A target band gap among crystals of four elements

The target is a band gap of 5.511 eV, within 0.200 eV, and the candidates are 12 crystals of four elements. Calculations with PBE0 in VASP 6.6.1 are run for one of them at a time. For the structures themselves we relied on a previous relaxation with PBEsol. The mean atomic mass is already known for each candidate, as listed below.

```json
[
  {"candidate": "KLaZr2O6", "structure": "Amm2", "mean atomic mass (u)": 46},
  {"candidate": "Sc2AlInO6", "structure": "P-6m2", "mean atomic mass (u)": 33},
  {"candidate": "Al10Sb3As2P5", "structure": "Pm", "mean atomic mass (u)": 47},
  {"candidate": "GaInAsP", "structure": "R3m", "mean atomic mass (u)": 73},
  {"candidate": "Sr2HfTiO6", "structure": "P4mm", "mean atomic mass (u)": 50},
  {"candidate": "Ti4PdPt3Ge4", "structure": "P-43m", "mean atomic mass (u)": 98},
  {"candidate": "Na6LiCuS4", "structure": "C2/m", "mean atomic mass (u)": 28},
  {"candidate": "Ti4Ni4SiGe3", "structure": "P-43m", "mean atomic mass (u)": 56},
  {"candidate": "Rb2Ca2BrCl5", "structure": "Cmmm", "mean atomic mass (u)": 51},
  {"candidate": "Na6LiAgS4", "structure": "C2/m", "mean atomic mass (u)": 32},
  {"candidate": "GaIn5As2N4", "structure": "P31m", "mean atomic mass (u)": 71},
  {"candidate": "YAl2InN4", "structure": "C2/m", "mean atomic mass (u)": 39}
]
```

We are guided by earlier results for crystals of four elements, in which those with a higher mean atomic mass mostly show a smaller band gap.

The search begins with Sr2HfTiO6, whose band gap turns out to be 4.895 eV. The result falls short of the target. Next comes KLaZr2O6, with a lower mean atomic mass of 46 u, and it gives 5.559 eV. This is the crystal we were looking for, and the search ends here.